Choosing the biaxial strain in the (001) plane that gives MgSc2S4 (spinel) a target volume per atom

This search seeks the biaxial strain in the (001) plane for which the volume per atom of MgSc2S4 (spinel) equals 21.345 Å³ within 0.050 Å³. All runs are PET-OMat-S calculations in UPET 0.3.1. Only the settings -3, -1.5, 0, +1.5 and +3 % are available for calculation.

Starting at 0 %, the result is 21.895 Å³.
The last result was too high. The relevant physical fact is that stretching a crystal usually gives it more volume. Accordingly, -1.5 % was chosen next. This run gave 21.650 Å³.
From a straight line through the last two results, the target lies at about -3.4 %. The next run is at -3 % and gives 21.345 Å³.
The target is met within the tolerance. The search ends with this run.